The aim is to find, among 10 crystals of three elements, one with a maximum zone-centre phonon frequency without LO shift of 161 cm⁻¹ (tolerance 10 cm⁻¹). Candidates are calculated one by one using PBE+D3(BJ) in VASP 6.6.1. Each candidate's mean atomic mass, known in advance, is as follows.

```
candidate  structure  mean atomic mass (u)
NbWS4          P-6m2                 67.50
Re2Se3S        P-6m2                106.90
BiSb3Te6          Pm                133.99
AsPS3           C2/m                 40.42
Pb2CO2         I-4m2                 91.68
Na2SO4          Fddd                 20.29
AlBiO3           R3m                 56.79
Mo2SeS3         P3m1                 61.18
Al4As3P           Cm                 45.46
AlBAs2         P-6m2                 46.91
```

Among crystals of three elements, a higher mean atomic mass has mostly gone with a lower maximum zone-centre phonon frequency without LO shift in earlier results. The search used this as a guide.

1. Starting with Mo2SeS3, the calculated maximum zone-centre phonon frequency without LO shift is 461 cm⁻¹.
2. The value is above the target, so Pb2CO2 is chosen for its higher mean atomic mass of 91.68 u. Its result is 535 cm⁻¹.
3. Pb2CO2 did not follow the expected tendency and moved away from the target, so mean atomic mass is only a partial guide. Further candidates follow. As the result exceeds the target, the next candidate has a higher mean atomic mass. BiSb3Te6 (133.99 u) yields 162 cm⁻¹.

As this is close enough to the target of 161 cm⁻¹, no further crystals were examined.